The question addressed was which of 13 crystals of space group P-4m2 would have an effective electron mass of 0.52 mₑ with a tolerance of 0.03 mₑ. Calculations with r2SCAN in GPAW 26.7.0 were performed on one candidate at a time. Values of the minimum direct gap for each candidate were available from earlier calculations and are listed in the following table.

```
candidate	minimum direct gap (eV)
RbScZnN2	2.284
AlInAs2	1.197
RbCaScN2	1.476
LiIn3As2Se2	0.778
LiGa3As2Se2	1.217
CsKMgSe2	2.275
AlInSbP	0.571
CsKMgS2	2.728
ZnPbS2	1.918
Si3SnO8	4.379
AlB3N4	4.059
CsKMgTe2	2.012
LaTaO4	3.109
```

Earlier work on crystals of space group P-4m2 had shown a general tendency for a larger minimum direct gap to accompany a larger effective electron mass, and the search followed this tendency.

1. The search began with AlInSbP, which gave an effective electron mass of 0.10 mₑ.
2. The value lay below the target, so the search moved to a larger minimum direct gap. For CsKMgS2, with 2.728 eV, the calculation gave 0.44 mₑ.
3. A straight line through the last two results put the target at a minimum direct gap of about 3.236 eV. Of the candidates left, LaTaO4 came nearest, at 3.109 eV, and it gave 0.85 mₑ.

The search, which comprised three runs in total, did not produce the wanted crystal. Its guiding rule and the results obtained up to that point required a minimum direct gap from 2.728 eV to 3.109 eV, and no remaining candidate met this condition. The nearest result, 0.44 mₑ, belonged to CsKMgS2.